The question here is simple: which biaxial strain in the (11-20) plane gives SiGe5 (P3m1) a mean nearest-neighbour distance of 2.4455 Å, to within 0.0010 Å? We answer it step by step with Tersoff calculations in LAMMPS 22 Jul 2025. Only the following settings are available for the runs: 0, +0.75, +1.5 and +2.25 %.

At +0.75 %, the first run comes out at 2.4305 Å. So far the value is too low. Since stretching a crystal usually moves its atoms apart, the next setting to try is +2.25 %, which gives 2.4456 Å. This is within the tolerance, so the search ends here. An interpolation between the runs suggests that exactly 2.4455 Å lies at about +2.240 %.